Calculations with PBEsol in GPAW locate the share of Ge replaced by Si at which the density of ZrGe2 (Cmcm) comes to 6.29 g/cm³, accepting a deviation of 0.20 g/cm³. We compute this quantity only at 0, 25, 62.5, 75 and 100 %.

We start at 62.5 % and obtain 5.94 g/cm³. This lies below the target, and one point cannot show how the value changes, so a second run follows at 100 %. It gives 5.00 g/cm³. We reverse direction and run at 0 %, because the last step led away from the target, and obtain 7.38 g/cm³. The runs at 0 % and 62.5 % enclose the target. A run at 25 %, in between, gives 6.83 g/cm³. The neighbouring settings 25 % and 62.5 % bracket the target of 6.29 g/cm³, yet both results lie outside the tolerance. Setting 62.5 % comes closest at 5.94 g/cm³. Linear interpolation between the two places the target near 48 %.